In search of the right pressure: the volume per atom of GePbCO6 (P2)

At which pressure does the volume per atom of GePbCO6 (P2) reach 13.732 Å³, within 0.080 Å³? Calculations with PBE in GPAW are used to answer this question. Calculations are available only at the following settings: 0, 2.5, 5 and 7.5 GPa.

At 7.5 GPa, the starting point, the calculation returns 12.800 Å³. It is well established that pressure lowers the volume per atom. As the current result was too low, the setting 2.5 GPa was the sensible next choice, and it returned 13.747 Å³. This meets the target within the tolerance, and two runs were needed in all.